Using LDA in FLEUR, we calculate the density of states near the Fermi level of 11 crystals that contain iron one by one until a value of 1.19 states/eV per atom, within 0.04 states/eV per atom, is found. Before these calculations, the structures were relaxed with a different method, r2SCAN. Before the search begins, the mean atomic mass is known for all candidates. The values are listed below.

```
candidate     structure  mean atomic mass (u)
AlFeCo2         Heusler                    50
Fe2B             I4/mcm                    41
Ba2FePbO6         Fm-3m                    63
TiAlFe2         Heusler                    47
LaAl2FeO6        P4/mmm                    34
VAlFe2          Heusler                    47
FeNiPt2          P4/mmm                   126
Fe2NiPt5         I4/mmm                   143
Fe7Ni2            P-31m                    56
FePd3        Cu3Au type                    94
Sc2Al4FeGe2      I4/mmm                    44
```

Earlier results for crystals that contain iron show that those with a higher mean atomic mass mostly have a higher density of states near the Fermi level. We use this to guide the choice among the candidates.

We begin with LaAl2FeO6, whose density of states near the Fermi level comes out at 0.13 states/eV per atom. This is too low, so the next candidate should have a higher mean atomic mass. We take FeNiPt2, with a mean atomic mass of 126 u, and obtain 1.04 states/eV per atom. If the value changed linearly with the mean atomic mass, the target would lie at about 141 u. Of the candidates still open, Fe2NiPt5 (143 u) is the closest, and it gives 1.19 states/eV per atom. This is close enough to the target of 1.19 states/eV per atom, so this is the crystal we set out to find.